## Screening crystals with the half-Heusler structure by heat capacity at 300 K

The question is which of these 10 crystals with the half-Heusler structure has a heat capacity at 300 K of 24.2 J/(K·mol of atoms), within 0.1 J/(K·mol of atoms). The heat capacity at 300 K is calculated with PBEsol in Quantum ESPRESSO, one candidate at a time. The mean nearest-neighbour distance of each candidate is already known from earlier calculations:

```
candidate  mean nearest-neighbour distance (Å)
RuWSi                                     2.50
VRuSi                                     2.45
YAuPb                                     2.91
LiAlSi                                    2.55
LiInSn                                    2.88
LiZnAs                                    2.55
YNiSb                                     2.71
HfNiSi                                    2.48
TiPtSi                                    2.53
MgPtSb                                    2.72
```

The choice follows a trend seen in earlier results for crystals with the half-Heusler structure: those with a larger mean nearest-neighbour distance mostly have a higher heat capacity at 300 K as well.

Starting with RuWSi, the calculated heat capacity at 300 K is 22.5 J/(K·mol of atoms). Too low. The next candidate is MgPtSb, whose mean nearest-neighbour distance is larger at 2.72 Å, and it gives 24.4 J/(K·mol of atoms). A straight line through the last two results puts the target at a mean nearest-neighbour distance of about 2.70 Å. Of the remaining candidates, YNiSb comes closest with 2.71 Å, and it gives 24.1 J/(K·mol of atoms). That matches the target within the tolerance, so the search stops with this crystal.